### Selecting among crystals of space group P4/mmm a crystal with a chosen electronic permittivity

Here we search 13 crystals of space group P4/mmm for one with an electronic permittivity of 7.1, accepting a deviation of 0.2. The calculations, made one candidate at a time, use PBEsol in VASP. For each candidate, the minimum direct gap is known from earlier calculations and is shown below.

```
candidate  minimum direct gap (eV)
CsLiNb2O6                     1.49
Rb2BaZnF6                     3.87
RbHf2AlO6                     2.52
ScTlF4                        4.43
CsKNb2O6                      1.45
CaMgF4                        6.31
K2IBr                         4.01
CsKF2                         5.15
K3I2Br                        3.47
BaNa4S2I2                     1.86
MgZnO2                        2.82
SrZrSeO2                      2.21
Mg2SO                         3.12
```

It helps to know a trend seen in earlier results for crystals of space group P4/mmm: a larger minimum direct gap usually comes with a lower electronic permittivity. We rely on this trend when picking candidates. For the first run we choose K3I2Br, and obtain 3.3. We are below the target, so we look for a smaller minimum direct gap. The choice falls on CsKNb2O6, with 1.45 eV, which gives 7.1. This crystal therefore meets the target of 7.1, and the search is complete. It took two runs.